# Which of the crystals of two elements has the wanted density

Aim: among 16 crystals of two elements, find one with a density of 10.5 g/cm³, within 0.4 g/cm³. Candidates are calculated one by one with PBE in VASP.

Each candidate's mean atomic mass is known beforehand. The values are as follows.

| candidate | mean atomic mass (u) |
|---|---|
| Ag2Sb (P6/mmm) | 112.50 |
| Pd4B (P-6m2) | 87.30 |
| RbIr3 (P6_3/mmc) | 165.53 |
| Bi3H2 (P4/mmm) | 125.79 |
| GeBi2 (rutile) | 163.53 |
| Al2As3 (R-3m) | 55.75 |
| TaV (CsCl type) | 115.95 |
| KSr (wurtzite) | 63.36 |
| Be2P (Cc) | 16.33 |
| Y3N (Cu3Au type) | 70.18 |
| LiH5 (P-6m2) | 2.00 |
| TlPb2 (I4/mmm) | 206.26 |
| CuSn4 (I4/m) | 107.68 |
| Si3Sn (R3m) | 50.74 |
| Zn2N (P3m1) | 48.26 |
| SbSe (P6_3/mmc) | 100.37 |

Earlier results for crystals of two elements show that those with a higher mean atomic mass mostly have a higher density. This guides the choice here, though the rule is drawn from crystals of two elements only.

For LiH5, the first candidate, the density is 0.7 g/cm³. The result falls short. Choosing a higher mean atomic mass leads to GeBi2 (163.53 u), which gives 8.1 g/cm³. Below the target, so the search moves to a higher mean atomic mass. TlPb2, with 206.26 u, gives 10.8 g/cm³. That result meets the target of 10.5 g/cm³, and the search stops after three runs.